## A crystal with a chosen minimum direct gap among crystals of space group P-4m2

Which of 13 crystals of space group P-4m2 has a minimum direct gap of 0.57 eV, within 0.10 eV? The minimum direct gap was calculated with mBJ in VASP, one candidate at a time. Be aware that the structures were not relaxed with the same method. The relaxation was done earlier with PBE. The candidates are listed below together with their mean atomic mass, which was already available.

| candidate | mean atomic mass (u) |
|---|---|
| GaInAs2 | 83.6 |
| GaAlAs2 | 61.6 |
| GaInSb2 | 107.0 |
| Zn2TeSe | 84.3 |
| ZrHfO4 | 55.6 |
| LuNbO4 | 55.3 |
| LuTaO4 | 70.0 |
| HfSiO4 | 45.1 |
| Zn2TeS | 72.6 |
| YNbO4 | 41.0 |
| HfSn3O8 | 55.2 |
| GaAlSb2 | 85.1 |
| HfTiS4 | 59.1 |

Earlier results for crystals of space group P-4m2 show that those with a higher mean atomic mass mostly have a smaller minimum direct gap. This guides the choice of the next candidate. First in line is LuNbO4. Its minimum direct gap is 2.91 eV. Since the value is too high, the next candidate should have a higher mean atomic mass. That is GaInAs2, at 83.6 u, and it yields 0.57 eV. So this is the crystal we were after, and no further candidates need checking.